Exercise: finding a wanted minimum direct gap among crystals of four elements

Our target is a minimum direct gap of 0.60 eV, with a tolerance of 0.10 eV. The candidates are 9 crystals of four elements. We compute their minimum direct gaps one by one with PBE in Quantum ESPRESSO. Before starting, we collect the formation energy of each candidate. These results come from earlier calculations and appear in the table below.

\begin{tabular}{lrr}
\hline
candidate & structure & formation energy (eV/atom) \\
\hline
MgCd2SeS2 & P3m1 & -0.8578 \\
Mg2BeCd2Te5 & R3m & -0.5446 \\
Ge3PbSe2S2 & Imm2 & -0.2655 \\
CrAg6SiO8 & R3 & -0.9910 \\
LaIn2BO6 & R32 & -1.9191 \\
Zn4TeSe2S & Pm & -0.6277 \\
CsScSO & Pmm2 & -1.9862 \\
KLaHf2O6 & Pmm2 & -3.2804 \\
Al2GaB2N5 & R3m & -0.7744 \\
\hline
\end{tabular}

For crystals of four elements, earlier results link the formation energy to the minimum direct gap. A higher formation energy mostly comes with a smaller minimum direct gap. The search follows this trend. We start with CrAg6SiO8. The calculation gives 1.07 eV. We are above the target. We therefore move to a higher formation energy. The candidate Zn4TeSe2S has -0.6277 eV/atom and gives 0.63 eV. The tolerance is met. We have found the crystal after two runs.